Runs with rSCAN in GPAW 26.7.0 determine the pressure at which Ag (fcc) has a mean nearest-neighbour distance of 2.87 Å, within 0.01 Å. Only the settings 0, 3, 6 and 9 GPa are available for this search.

At 0 GPa, the first calculation gives 2.90 Å.

The current value is too high. It is known that pressure usually brings the atoms closer together. This points the search to 6 GPa, and the run there gives 2.85 Å.

The last two runs, joined by a straight line, point to about 3.6 GPa. The search takes 3 GPa, the nearest available, and obtains 2.88 Å.

This meets the target of 2.87 Å within the tolerance, so no further run follows.